# Setting the in-plane stress of GaAs (zinc blende) by adjusting the biaxial strain in the (111) plane

To find the biaxial strain in the (111) plane at which the in-plane stress of GaAs (zinc blende) comes to 2.84 GPa (within 0.30 GPa), I ran PET-OMat-S calculations in UPET. The available runs are at -3, -1.5, +1.5 and +3 %, and computing at any other setting was not possible.

I began at -1.5 % and got -2.18 GPa. Given that more stretching needs more tensile stress and that the result is too low, +1.5 % is next. That run returned 1.99 GPa. Still short of the target after a step the right way, so the run goes on to +3 %. It gives 3.70 GPa. No setting hits the target. The target of 2.84 GPa lies between the results for +1.5 % and +3 %, two neighbouring settings, but neither is within tolerance. The closest is +1.5 % at 1.99 GPa, and a straight line between the two results reaches the target at about +2.2 %.